This memo describes a search for the biaxial strain in the (0001) plane at which AlInAsP (R3m) has a mean nearest-neighbour distance of 2.506 Å, with a tolerance of 0.001 Å. The calculations use PET-OMat-S in UPET. Calculations are available only at the following settings: 0, +1, +2 and +3 %.

The first run, at +3 %, gives 2.515 Å. At this stage the result is too high. It is known that stretching a crystal usually moves its atoms apart. The search therefore moves to +1 %, where the value is 2.504 Å. The target lies between the results at +1 % and +3 %, so the next run is made at +2 %, between the two. It gives 2.510 Å. The target of 2.506 Å lies between the results for the neighbouring settings +1 % and +2 %, but neither result is within the tolerance. The closest is +1 %, with 2.504 Å. A straight line between the two results reaches the target at about +1.3 %.

All runs discussed in the preceding text are summarized in the table below, in order of execution.

| strain (%) | mean nearest-neighbour distance (Å) |
|---|---|
| 3 | 2.515 |
| 1 | 2.504 |
| 2 | 2.510 |